We want the biaxial strain in the (001) plane that brings the mean nearest-neighbour distance of AlIn2Cu3O6 (C2/m) to 1.9104 Å. A deviation of up to 0.0020 Å is accepted. The runs use PBEsol, in the unnamed plane-wave code. Only a fixed set of settings is allowed: 0, +1, +2 and +3 %.

We start at 0 %. The result is 1.8896 Å. The current value is too low. It is known that stretching a crystal usually moves its atoms apart. This points towards +2 %, which gives 1.9101 Å. That is close enough to 1.9104 Å. The search stops after two runs.